Search among crystals that contain caesium for a specified mean nearest-neighbour distance

This section searches 8 crystals that contain caesium for one with a mean nearest-neighbour distance of 2.79 Å within 0.02 Å. Each candidate's mean nearest-neighbour distance is calculated in turn with CHGNet 0.3.0, using the chgnet package. The mean atomic mass is already known for every candidate and is listed below.

| candidate | structure | mean atomic mass (u) |
|---|---|---|
| Cs2SnCl6 | Fm-3m | 66 |
| Cs2RbInF6 | Fm-3m | 58 |
| Cs2CdSeSO6 | R3m | 53 |
| Cs2LiLaCl6 | P4/mmm | 62 |
| Cs2KScI6 | Fm-3m | 111 |
| Cs2NaInF6 | Fm-3m | 52 |
| Cs2KInF6 | Fm-3m | 53 |
| Cs2LiInF6 | Fm-3m | 50 |

Previous results show a tendency, within crystals that contain caesium, for a higher mean atomic mass to go with a larger mean nearest-neighbour distance. This informs the order in which candidates are examined.

Cs2RbInF6 is taken first, and its mean nearest-neighbour distance is 2.43 Å. The result lies below the target. The next choice, Cs2SnCl6, has a higher mean atomic mass of 66 u and gives 2.78 Å. The result is within tolerance of the target, which identifies this as the crystal sought.